Objective: one of 11 crystals that contain aluminium with an effective hole mass of 0.335 mₑ, to within 0.070 mₑ. Method: PW91 in GPAW, one candidate per run. All structures had been relaxed with PBEsol prior to these calculations.

For each candidate, the band gap is available from earlier calculations and is given in the table below.

```json
[
  {"candidate": "Al2CdTe2Se2 (P1)", "band gap (eV)": 0.490},
  {"candidate": "Al4Ga2Sb3As3 (Pm)", "band gap (eV)": 0.452},
  {"candidate": "Al4Ga2Sb3AsP2 (Pm)", "band gap (eV)": 0.400},
  {"candidate": "Al4Ga2Sb3P3 (Pm)", "band gap (eV)": 0.430},
  {"candidate": "Al2GaInSbAs3 (Amm2)", "band gap (eV)": 0.494},
  {"candidate": "Al5GaN6 (P31m)", "band gap (eV)": 3.835},
  {"candidate": "AlGaIn2O6 (R3)", "band gap (eV)": 2.180},
  {"candidate": "Sc2Al2GaInN6 (P1)", "band gap (eV)": 2.057},
  {"candidate": "Al3As2P (Cmc2_1)", "band gap (eV)": 1.851},
  {"candidate": "Sc2AlN3 (Imm2)", "band gap (eV)": 2.388},
  {"candidate": "Al4Ga4As5P3 (Pm)", "band gap (eV)": 1.104}
]
```

Candidates are ordered using a trend found earlier for crystals that contain aluminium, in which a larger band gap mostly goes with a larger effective hole mass.

The first candidate, Al4Ga2Sb3P3, gives an effective hole mass of 0.200 mₑ.

The result is too low. Next is a crystal with a larger band gap: Al2GaInSbAs3, with 0.494 eV. It gives 0.119 mₑ.

Contrary to the rule, the result for Al2GaInSbAs3 is further from the target. Band gap therefore does not fully control the result. Since the value is too low, we picked Al4Ga4As5P3, which has a larger band gap of 1.104 eV. The result is 0.239 mₑ.

From a linear fit to the last two results, the target corresponds to a band gap near 1.592 eV. Al3As2P, at 1.851 eV, is calculated next: 0.343 mₑ.

This is the crystal that was sought, and the search ends.